The question is which of 9 crystals that contain zinc has a maximum zone-centre phonon frequency without LO shift of 544 cm⁻¹, within 10 cm⁻¹. We calculate the maximum zone-centre phonon frequency without LO shift with MACE-MPA-0 in MACE 0.3.16, one candidate at a time. For each candidate, the bulk modulus is known from previous calculations, as listed below.

| candidate | structure | bulk modulus (GPa) |
|---|---|---|
| Mg4ZnSe5 | C2/m | 63 |
| Mg2ZnCdO4 | Amm2 | 94 |
| Mg2Zn2CdTe5 | Imm2 | 39 |
| MgZn3O4 | P3m1 | 128 |
| MgZnO2 | R3m | 121 |
| ZnCdSn2O4 | Pm | 53 |
| ZnCuTeS | R3m | 52 |
| HfZnCu2O4 | P-3m1 | 142 |
| Ba3ZnP2O | P4/mmm | 33 |

Among crystals that contain zinc, a higher bulk modulus has mostly gone together with a higher maximum zone-centre phonon frequency without LO shift in earlier results. That trend helps decide which candidate to try next.

Our first calculation was for Mg2Zn2CdTe5. Its maximum zone-centre phonon frequency without LO shift is 261 cm⁻¹. The target lies higher, so we went to a crystal with a higher bulk modulus: MgZnO2, at 121 GPa, which gives 516 cm⁻¹. From a linear estimate through the last two points, the target corresponds to a bulk modulus near 130 GPa. The closest candidate left is MgZn3O4, at 128 GPa, which yields 544 cm⁻¹. With this value inside the tolerance, the search is complete and this crystal is the answer.